To find the pressure that brings the lattice parameter c of Si4Ge2PbC3 (R3m) to 52.390 Å within 0.010 Å, runs with rev-vdW-DF2 in VASP 6.6.1 are made at several settings. Runs could be performed at 0, 2, 4, 6 and 8 GPa and at no other settings.

A first calculation at 6 GPa gives 52.076 Å. Here the value was too low, and pressure usually shortens the lattice parameters. The next setting chosen on that basis was 4 GPa, giving 52.391 Å. Since this is within the tolerance of the target value, the search was complete after two runs.